**Setting the maximum zone-centre phonon frequency without LO shift of Ta2O5 (Cmmm) by varying the strain along [100] under uniaxial stress**

The question is this. At which strain along [100] under uniaxial stress does the maximum zone-centre phonon frequency without LO shift of Ta2O5 (Cmmm) reach 831.59 cm⁻¹, within 0.80 cm⁻¹? Calculations with PBE in VASP will answer it. The choice of setting is limited. A run can be made at -3, -1.5, 0, +1.5 and +3 % only.

The first run, at -1.5 %, gives 837.78 cm⁻¹. So far the value is too high. To learn which way to go, we calculate at 0 % as well. This gives 833.37 cm⁻¹. The value approached the target without reaching it. We therefore go on to +1.5 %, which yields 829.17 cm⁻¹. Neither 0 % nor +1.5 % gives a result within the tolerance, although the target of 831.59 cm⁻¹ lies between them. No other setting lies in between. The closest result is 833.37 cm⁻¹, from 0 %. A straight line between the two points meets the target near +0.6 %.